Among 15 crystals of space group P4/mmm that contain oxygen, which one has a density of 6.966 g/cm³, within 0.100 g/cm³? To answer this, we calculate the density with r2SCAN in VASP, one candidate after another.

Below, the candidates appear with their known mean atomic mass.

| candidate | mean atomic mass (u) |
|---|---|
| Sr2TiIrO6 | 51 |
| Ba2TaPO6 | 58 |
| Ca2SO | 32 |
| Ba2TaAsO6 | 63 |
| CaTi2PbO6 | 44 |
| ReMoO6 | 47 |
| BaSrHfSnO6 | 62 |
| Ba3HfNb2O9 | 61 |
| HfSnO4 | 60 |
| KNaNb2O6 | 34 |
| Ca2TaBiO6 | 57 |
| Sr2VInO6 | 44 |
| Ba2TaSbO6 | 67 |
| Ba2SrTi3O9 | 43 |
| ScAl2BiO6 | 40 |

Earlier results suggest a rule that holds for crystals of space group P4/mmm that contain oxygen. Where the mean atomic mass is higher, the density is mostly higher as well. We follow this rule in choosing candidates.

A first calculation, for KNaNb2O6, gives a density of 4.557 g/cm³.

This is too low. The next candidate should have a higher mean atomic mass. We take Sr2TiIrO6, with a mean atomic mass of 51 u. It gives 6.962 g/cm³.

This is the crystal we were looking for.